The ionisation energy of 10 films that contain selenium is calculated one by one with PBE in GPAW until one comes within 0.06 eV of 5.86 eV. For each candidate, the band gap is already known from earlier calculations and is given below.

```
candidate	crystal structure	film	band gap (eV)
Zn2SeS(11-20)	R3m	7.9 Å	2.1
GeSnSe2(11-20)	R3m	8.2 Å	0.9
Pb3Te2Se(11-20)	P-3m1	9.1 Å	1.0
KIn2AgSe2(11-20)	P-3m1	8.1 Å	0.6
Ca2TeSe(11-20)	R-3m	6.5 Å	1.1
Cd4PbSe5(100)	Imm2	4.4 Å	2.1
Cu6Ag2SeO3(0001)	–	12 Å, Se at the surface	0.9
Sb4Te3Se3(010)	C2/m	8.3 Å	1.0
Cd6Te5Se(10-10)	P31m	13.9 Å	1.2
InCuSe2(100)	Pmn2_1	8.3 Å	0.4
```

Since earlier results for films that contain selenium show a larger band gap mostly going with a higher ionisation energy, the band gap is used to guide the choice.

The search starts with Ca2TeSe(11-20), which gives an ionisation energy of 4.04 eV.

The result lies below the target. The next candidate therefore has a larger band gap: Zn2SeS(11-20), at 2.1 eV, which gives 5.90 eV.

This crystal is the one that was looked for, and the search ends after two runs.